# Screening films that contain magnesium by ionisation energy

The question is which of 9 films that contain magnesium has an ionisation energy of 5.36 eV, within 0.02 eV. We calculate the ionisation energy one candidate at a time with RPBE in SIESTA. Before these calculations, the structures were relaxed with a different method, PBE. We already have the band gap of every candidate from earlier calculations. The table sums it up.

| candidate | crystal structure | film | band gap (eV) |
|---|---|---|---|
| KMgAs(100) | P4/nmm | 9.2 Å | 1.1 |
| Mg3Cd3Te2SeS3(10-10) | P31m | 6.5 Å | 2.4 |
| MgCdSe2(10-10) | P6_3mc | 3.7 Å | 2.5 |
| Mg2Cd2TeSe3(11-20) | P3m1 | 6.6 Å | 2.3 |
| Mg2ZnHgTe4(11-20) | R3m | 9.1 Å | 1.9 |
| Mg2ZnCdS4(11-20) | P3m1 | 6.0 Å | 2.9 |
| MgZn4Te5(11-20) | R3m | 4.4 Å | 2.8 |
| MgTi2O5(001) | Cmcm | 10.1 Å | 2.2 |
| Mg2Zn2HgTe5(11-20) | R3m | 9.1 Å | 1.9 |

For films that contain magnesium, earlier results point to a trend: the band gap and the ionisation energy mostly rise together. So a larger band gap suggests a higher ionisation energy, and we pick accordingly.

First up is MgCdSe2(10-10), with an ionisation energy of 5.74 eV.

Above target, so on to MgTi2O5(001), where the band gap is smaller (2.2 eV). It gives 5.70 eV.

Too high. Next is Mg2ZnHgTe4(11-20), whose band gap is smaller at 1.9 eV, and it gives 5.37 eV.

The search ends here after three runs: Mg2ZnHgTe4(11-20) gives 5.37 eV, within tolerance of the target of 5.36 eV.